The question here was which of the 12 crystals that contain aluminium reaches a band gap of 0.61 eV to within 0.07 eV. I used PBE in Quantum ESPRESSO and calculated the candidates one after the other. The table below lists the volume per atom of each candidate, taken from earlier calculations.

```
candidate,structure,volume per atom (Å³)
Al10WMo,P312,15.46
Al2GaBAs4,P-42m,20.96
Sc2AlInN4,Pmmm,11.18
Al3Ga2As3P2,Cm,22.46
LiAlSiGeO6,C2,10.59
YAl3N4,C2/m,10.48
LuAl3,Cu3Au type,18.43
LaAlPb,I4_1md,28.47
AlGaIn2Se6,R3,24.08
Sc2AlIn2N5,I4mm,11.62
Al6PN5,Cm,12.07
AlW,Cmmm,15.43
```

My choice was guided by a trend in earlier results for crystals that contain aluminium: those with a larger volume per atom mostly have a smaller band gap.

I started with AlGaIn2Se6, which gave 0.00 eV. Because the result was too low, I looked for a smaller volume per atom and chose Al2GaBAs4 at 20.96 Å³. I got 0.48 eV. From a linear estimate based on the last two results, the target should lie near a volume per atom of 20.12 Å³. The closest remaining candidate was LuAl3, at 18.43 Å³, which gave 0.00 eV. Against my expectation, LuAl3 moved the result away from the target. So other things besides the volume per atom must play a role, and I carried on. To bring the result up, I went to AlW, which has a smaller volume per atom (15.43 Å³). Its result was 0.00 eV. The value was too low. I therefore picked Al6PN5, with a smaller volume per atom of 12.07 Å³, and got 0.60 eV. So this is the crystal I was searching for, and I stopped at this point.